Screening crystals that contain carbon by shear modulus

We search 10 crystals that contain carbon for a shear modulus of 31.3 GPa. The tolerance is 6.0 GPa. Candidates are calculated one at a time with MACE-MPA-0 in MACE 0.3.16. The following table lists the formation energy of the candidates. All values come from earlier calculations.

```
candidate  structure  formation energy (eV/atom)
TiTa3VC5        I4mm                      -0.680
Cr6Cu2CN       Fm-3m                      -0.029
Co2SeC        Pmn2_1                       0.195
Cr2Mo2CN3      P-6m2                      -0.335
Hf4TaC5       I4/mmm                      -0.968
Hf2V2WC5        R-3m                      -0.518
Ti3NbCN3         R3m                      -1.422
Ti5GeSnC5         Cm                      -0.254
Nb5C2N3         R-3m                      -0.799
Hf2TiC2N       P-3m1                      -1.262
```

We know something from earlier results. In crystals that contain carbon, the shear modulus is mostly lower when the formation energy is higher. The search uses this.

1. First candidate: Cr2Mo2CN3, with a shear modulus of 171.3 GPa.
2. The last result is too high. So the next candidate has a higher formation energy: Co2SeC, at 0.195 eV/atom. It gives 33.6 GPa.

That crystal meets the target of 31.3 GPa. The search ends after two runs.